**Pressure and the density of ReMoS4 (P-6m2)**

For ReMoS4 (P-6m2), the question was at which pressure its density would equal 6.880 g/cm³, within 0.010 g/cm³. It was answered with PBE+D3(BJ) calculations run in GPAW. The settings open to the runs were limited to 0, 0.5, 1, 1.5 and 2 GPa.

The starting point was 0 GPa, where the value came out as 6.704 g/cm³. The last value was too low. The next setting, 1 GPa, was taken from the side indicated by the fact that pressure raises the density, and the run gave 6.824 g/cm³.

From the last two runs, a linear estimate placed the target near 1.47 GPa. The closest setting that could be used was 1.5 GPa, where the value was 6.876 g/cm³. The result matched the target of 6.880 g/cm³ within the tolerance, and no further runs were made.